An in-plane stress of −11.4 GPa, within 1.0 GPa, is targeted for Ti2Si3C5 (R3m) by varying the biaxial strain in the (0001) plane. All runs were made in VASP with r2SCAN. Apart from -2.4, -1.2, +1.2 and +2.4 %, no settings are accessible to the runs.

Starting at −1.2 %, the result is −5.6 GPa. The value so far is too high. Since more stretching needs more tensile stress, the next run uses −2.4 %, which gives −11.8 GPa. With this, the tolerance is satisfied and the search was stopped. An interpolation between the calculated points places exactly −11.4 GPa at roughly −2.32 %.